The task is to find which of 9 crystals of space group P4mm has a density of 10.9 g/cm³, to within 0.2 g/cm³. We work through the candidates one by one. The calculations use HSE06 in the unnamed plane-wave code.

The table below gives the known mean atomic mass of every candidate.

```
candidate   mean atomic mass (u)
TiVCN                      31.21
Zr2Nb2CN3                  52.79
La2SnPbO2                 105.95
Hf2Nb2CN3                  74.60
In2BiSb                   140.09
Ni2Ru2SiGe                 70.04
TaVSi2P2                   58.34
Ti2Nb2CN3                  41.95
Ni2Ir2SiGe                100.42
```

I used a trend from earlier results for crystals of space group P4mm. In these, a higher mean atomic mass mostly comes with a higher density.

For Zr2Nb2CN3, the first candidate, we get 7.7 g/cm³. That value is too low. We move to a higher mean atomic mass and take Ni2Ir2SiGe, whose mean atomic mass is 100.42 u. The result is 13.3 g/cm³. Fitting a straight line to the last two results, we expect the target at a mean atomic mass of about 80.01 u. The best match left is Hf2Nb2CN3, with 74.60 u. This gives 11.0 g/cm³. This result is within the tolerance, so the search is over. This is the crystal we wanted.